**Setting the formation energy of Al2AsP (Pm) through the choice of share of As replaced by Sb**

For Al2AsP (Pm), the share of As replaced by Sb giving a formation energy of -0.5483 eV/atom within 0.0100 eV/atom is located with PBE calculations in VASP. Calculations are available only at 0, 33.3, 66.7 and 100 %.

Starting at 66.7 %, the result is -0.3970 eV/atom. This exceeds the target, and a single point does not show which way to move. A run at 0 % gives -0.5536 eV/atom. The result matches the target of -0.5483 eV/atom within tolerance, and no further runs are needed.